## Finding a crystal with a specified mean nearest-neighbour distance among crystals that contain magnesium

The question is which of 12 crystals that contain magnesium has a mean nearest-neighbour distance of 2.012 Å, within 0.030 Å. The mean nearest-neighbour distance is calculated for one candidate at a time with MACE-MPA-0 in MACE. Values of mean atomic mass are known in advance for all candidates and are shown below.

```
candidate	mean atomic mass (u)
Ca2MgSe3 (Immm)	56.9
MgAlGa3CdSe8 (R3m)	71.8
MgZn2Cd2S5 (C2/m)	54.0
Sr2MgReO6 (Fm-3m)	48.2
Na2MgSi2O6 (R-3)	20.2
MgZnSn4O10 (Amm2)	45.3
Mg2AlInO5 (P6_3/mmc)	30.0
MgHfN2 (P3m1)	57.7
Mg8S3O5 (C2)	23.2
Mg3ZnSi4O12 (C2)	22.1
Mg4SiSnO8 (C2/m)	26.6
Mg3Cd2Se2S3 (R3m)	55.2
```

Earlier results for crystals that contain magnesium indicate that those with a higher mean atomic mass mostly have a larger mean nearest-neighbour distance, and the choice was guided by this. Starting with MgHfN2, a value of 2.087 Å is found. Too high a value is obtained, so the search moves to a lower mean atomic mass. MgZn2Cd2S5, at 54.0 u, gives 2.559 Å. Contrary to the rule of thumb, MgZn2Cd2S5 moved the result away from the target. Mean atomic mass alone does not decide the outcome, and the search goes on. As the result is above the target, Mg4SiSnO8 was chosen next for its lower mean atomic mass (26.6 u). This gives 1.919 Å. A linear estimate from the last two results places the target near a mean atomic mass of 30.6 u. The closest remaining candidate is Mg2AlInO5, at 30.0 u, which gives 1.955 Å. Too low a value is obtained, so the search moves to a higher mean atomic mass. MgZnSn4O10, at 45.3 u, gives 2.033 Å. The target is met by MgZnSn4O10, which gives 2.033 Å. In total, five runs were needed.